### Screening crystals that contain barium for a set elastic constant C12

We search 11 crystals that contain barium for an elastic constant C12 of 50.0 GPa, allowing 2.0 GPa either way. One candidate at a time, the elastic constant C12 is calculated with PBEsol in VASP.

Earlier calculations provide the mean nearest-neighbour distance of every candidate, as listed here.

```
candidate,mean nearest-neighbour distance (Å)
BaMg2Bi2 (P-3m1),3.069
BaPd2GeP (P4mm),2.692
Ba2TiMnO6 (Fm-3m),2.105
BaLiF3 (cubic perovskite),2.141
BaIF (P4/nmm),2.976
BaSrGe (half-Heusler),3.359
Rb2BaMgP2O8 (P-3m1),1.851
BaIn2P2 (P6_3/mmc),2.744
BaCu2Se2 (I4/mmm),2.649
BaZn (CsCl type),3.454
BaZnAsF (P4/nmm),2.589
```

We can use what earlier results tell us about crystals that contain barium. In these, the ones with a larger mean nearest-neighbour distance mostly have a lower elastic constant C12, and this steers the search.

1. Starting with BaSrGe, we find an elastic constant C12 of 12.3 GPa.
2. Too low. The next candidate should have a smaller mean nearest-neighbour distance, so we pick BaIn2P2, with 2.744 Å, and get 30.3 GPa.
3. From a straight line through the previous two results, the target should sit at a mean nearest-neighbour distance near 2.071 Å. The best match left is Ba2TiMnO6, whose mean nearest-neighbour distance is 2.105 Å, and it gives 114.6 GPa.
4. A straight line through the last two results puts the target at a mean nearest-neighbour distance of about 2.595 Å. Of the candidates left, BaZnAsF comes nearest (2.589 Å), and it gives 25.8 GPa.
5. The result is below the target. We therefore move to a smaller mean nearest-neighbour distance and try BaLiF3 (2.141 Å), which gives 49.1 GPa.

That makes this crystal the one we wanted, and the search is done.